### Searching crystals that contain niobium for a wanted formation energy

Among 10 crystals that contain niobium, we want one whose formation energy is −1.554 eV/atom, within 0.090 eV/atom. The formation energy comes from PBEsol calculations in Quantum ESPRESSO, one crystal at a time.

Earlier calculations provide one more number per candidate, the volume per atom. See the table.

\begin{tabular}{lr}
\hline
candidate & volume per atom (Å³) \\
\hline
HfNb2C (P6\_3/mmc) & 15.751 \\
TaNbB2O8 (Pmma) & 8.837 \\
Na2TaNbO6 (P4/mmm) & 12.216 \\
NbAg (Cmmm) & 16.821 \\
Hf2TiNbN4 (R3m) & 10.646 \\
NbV2WSe8 (Imm2) & 20.871 \\
NbTlPb2O6 (Amm2) & 15.294 \\
NbCo2Ir (P4/mmm) & 12.634 \\
Hf3Nb2Se10 (I4/mmm) & 21.827 \\
Zr4Nb2CN5 (Pm) & 11.464 \\
\hline
\end{tabular}

Earlier results for crystals that contain niobium show a pattern. Those with a larger volume per atom mostly have a higher formation energy. This guides our choice. Candidate 1 is Hf3Nb2Se10. We get a formation energy of −0.718 eV/atom. The value is above the target. So the next crystal should have a smaller volume per atom. HfNb2C has 15.751 Å³, and it gives −0.338 eV/atom. Against the rule of thumb, HfNb2C moves us away from the target. The volume per atom is clearly not all that counts. The search continues. Since the value is too high, the next candidate should have a smaller volume per atom. We choose Hf2TiNbN4 (10.646 Å³), which gives −1.757 eV/atom. The linear estimate for the volume per atom is about 11.376 Å³. No crystal left matches it exactly. Zr4Nb2CN5 comes closest with 11.464 Å³ and gives −1.592 eV/atom. This value is close enough to −1.554 eV/atom. We have found our crystal.